The task is to bring the mean nearest-neighbour distance of Mg2Pb (antifluorite) to 2.925 Å, within 0.005 Å, by changing the pressure. Each run is a PBEsol calculation in Quantum ESPRESSO 7.5. Only a fixed set of settings can be used. These are 0, 1.5, 3 and 4.5 GPa.

We start at 3 GPa. The result is 2.894 Å. So far the result is too low. Because pressure usually brings the atoms closer together, the next setting is 0 GPa. It gives 2.960 Å. A linear estimate puts the target at about 1.6 GPa. We choose the nearest setting, 1.5 GPa. The run gives 2.925 Å. The result lies within the tolerance of the target value. We stop.